Runs with PBE in VASP are used to find the biaxial strain in its plane at which GeSnBi4Te8 (single layer) reaches an electron affinity of 4.3 eV. A deviation of up to 0.1 eV is accepted. These calculations start from structures already relaxed with r2SCAN. Runs are possible only at 0, +1.2, +2.4 and +3.6 %.

The search begins with a run at +1.2 %, which gives 4.5 eV. The value is too high. With one point the direction is unclear. At +3.6 %, the second run gives 4.7 eV. That step was in the wrong direction. A run on the other side, at 0 %, gives 4.3 eV. This is within the tolerance of the target, 4.3 eV. The search ends here, after three runs.